Among 15 crystals that contain aluminium, one with a band gap of 2.154 eV, within 0.200 eV, is sought. Calculations use HSE06@PBE in GPAW, for one candidate at a time. All structures were first relaxed with r2SCAN. The calculations here used those structures.

For all candidates, the mean atomic mass is known in advance. It is given below.

| candidate | mean atomic mass (u) |
|---|---|
| AlGa2Sb3 (Pm) | 89 |
| Al2CO (P-6m2) | 20 |
| AlB3As4 (P-43m) | 45 |
| La2AlBiO6 (C2/m) | 61 |
| Al3GaIn2As6 (Cm) | 69 |
| Al6GaSbAs6 (Cm) | 57 |
| AlGa2Sb3 (C222_1) | 89 |
| MgAl2N2F2 (F-43m) | 21 |
| AlGaInAs3 (P3m1) | 73 |
| Al8In2As5P5 (Cm) | 49 |
| ZnAl4CdSe8 (C2) | 66 |
| Na3AlP2 (Ibam) | 26 |
| YAlInN3 (Imm2) | 45 |
| Al2O3 (R3m) | 20 |
| CsAlSiO4 (P6_3) | 36 |

For crystals that contain aluminium, a higher mean atomic mass mostly goes with a smaller band gap. The search uses this trend to pick candidates.

1. First comes AlGa2Sb3 (C222_1). Its result is 1.067 eV.
2. Since the result is too low, AlGaInAs3 comes next. Its mean atomic mass of 73 u is lower. The calculation gives 0.899 eV.
3. The calculation for AlGaInAs3 moved away from the target. So the rule based on the mean atomic mass does not always hold. The search proceeds. Since the result is too low, Al6GaSbAs6 comes next. Its mean atomic mass of 57 u is lower. The calculation gives 1.724 eV.
4. The last two results suggest, on a straight line, a mean atomic mass of about 49 u. So Al8In2As5P5 comes next, with 49 u. It gives 1.843 eV.
5. A linear estimate from the last two results points to a mean atomic mass near 28 u. The closest remaining candidate is Na3AlP2 (26 u). Its result is 2.204 eV.

The crystal matches the target within the tolerance. The search ends.